Which of 10 crystals of space group Pmmm reaches a Debye temperature of 253.85 K, to within 10.00 K? Candidates are calculated in turn with MACE-MPA-0 in MACE. For each candidate, the mean nearest-neighbour distance is known from earlier calculations and appears in the following table.

| candidate | mean nearest-neighbour distance (Å) |
|---|---|
| FeNi2Pt | 2.5310 |
| Ti2AlCu | 2.7259 |
| Ta2CuAu | 2.7481 |
| TaNb3C4 | 2.2375 |
| Mn2Ni4PdPt | 2.6206 |
| ZrGeO4 | 1.9877 |
| AlCo2Rh | 2.5184 |
| Zr2Al12WMo | 2.7088 |
| MnFePdPt | 2.6848 |
| MnCoPd2 | 2.6816 |

Earlier results for crystals of space group Pmmm show that those with a larger mean nearest-neighbour distance mostly have a lower Debye temperature, and this guides the choice of candidates.

The first candidate is TaNb3C4, with a Debye temperature of 663.52 K.

Since the result exceeds the target, the next choice is Ta2CuAu, whose mean nearest-neighbour distance of 2.7481 Å is larger. It yields 256.22 K.

With this result the crystal sought is found, and no further candidates are examined.